### Strain normal to the plane of NbAs (I4_1md) as a function of biaxial strain in the (001) plane

This search looks for the biaxial strain in the (001) plane that gives NbAs (I4_1md) a strain normal to the plane of -1.38 %, with a tolerance of 0.30 %. All runs use PBE in CP2K 2026.2. The available settings are limited to -2.4, -1.2, +1.2 and +2.4 %.

The search starts at -2.4 %, which gives 2.75 %. It is known that a crystal that is stretched in a plane usually gets thinner across it. The value so far being too high, +1.2 % was chosen next and gave -1.29 %. This meets the target of -1.38 % within the tolerance, and the search stops after two runs.